We look for a Fermi velocity of 4.408 ×10⁵ m/s, within 0.100 ×10⁵ m/s, among 9 crystals of space group P3m1, calculating one candidate at a time with PBE in FLEUR. The structures themselves were relaxed with PBEsol, not with the method used for the values. The mean atomic mass of every candidate is already known:

```
candidate	mean atomic mass (u)
WMoSiC	79.97
CuRh	83.23
TaSiC2	58.26
GaCuTeO	69.22
HfWN	125.45
TiWN	81.90
ZrWN	96.36
NbWMo	124.23
CoCuAg	76.78
```

We can use a trend from earlier results: in crystals of space group P3m1, a higher mean atomic mass usually comes with a higher Fermi velocity. First comes TiWN: 5.406 ×10⁵ m/s. That is too high, so the next crystal should have a lower mean atomic mass: GaCuTeO, with 69.22 u. It gives 4.371 ×10⁵ m/s. That is close enough to the target of 4.408 ×10⁵ m/s, so this crystal is the answer.